## Pressure needed to reach a target mean nearest-neighbour distance in Y2TeSe2 (I-4m2)

For Y2TeSe2 (I-4m2), the question is which pressure gives a mean nearest-neighbour distance of 2.799 Å, within 0.007 Å. Calculations with PBE, run in CP2K 2026.2, are used to answer it. The data set covers the settings 0, 2, 4 and 6 GPa and no others.

The search starts at 6 GPa, and the value there is 2.734 Å.
Because pressure usually brings the atoms closer together, a result that is too low tells us which side to search on. The next run uses 2 GPa and gives 2.787 Å.
The direction was right but the step too short. A run further on, at 0 GPa, gives 2.820 Å.
Between 0 GPa and 2 GPa, two adjacent settings, the computed value passes 2.799 Å, but neither result is within the tolerance. 2 GPa is the closer one, with 2.787 Å. Interpolating linearly, the target would be reached at about 1.3 GPa.